Which of 14 films with (111) faces that contain chlorine has an ionisation energy of 6.87 eV, within 0.07 eV? We calculate the ionisation energy one candidate at a time with PBEsol in GPAW.

We start from the band gap of each candidate, which earlier calculations provide. These values appear in the table below.

\begin{tabular}{lrrr}
\hline
candidate & crystal structure & film & band gap (eV) \\
\hline
CaBrCl(111) & – & 8 Å, Br at the surface & 4.9 \\
SrCl2(111) & fluorite & 12.0 Å & 5.2 \\
Si4Cl(111) & – & 13 Å, H-capped, Cl at the surface & 0.7 \\
Cs2GeCl6(111) & Fm-3m & 5.9 Å & 2.5 \\
Rb2TiCl6(111) & Fm-3m & 11.4 Å & 2.2 \\
Rb2SnCl6(111) & Fm-3m & 17.5 Å & 2.6 \\
Ge4Cl(111) & – & 13 Å, H-capped, Cl at the surface & 0.2 \\
Cs2HfCl6(111) & Fm-3m & 6.0 Å & 4.3 \\
CaClF(111) & – & 8 Å, F at the surface & 4.7 \\
Sr3Cl2F4(111) & – & 10 Å, Cl at the surface & 5.3 \\
Rb2PdCl6(111) & Fm-3m & 22.8 Å & 1.2 \\
CaCl2(111) & – & 8 Å, Cl at the surface & 5.2 \\
Cs2TiCl6(111) & Fm-3m & 17.6 Å & 2.3 \\
Si3Cl(111) & – & 9 Å, H-capped, Cl at the surface & 0.8 \\
\hline
\end{tabular}

We choose candidates using a trend from earlier results for films with (111) faces that contain chlorine: where the band gap is larger, the ionisation energy is mostly higher.

We begin with CaBrCl(111) and obtain an ionisation energy of 7.41 eV. This is too high, so we move to a crystal with a smaller band gap: Cs2HfCl6(111), with 4.3 eV. It gives 6.85 eV. This is the crystal we look for, and no further candidates are needed.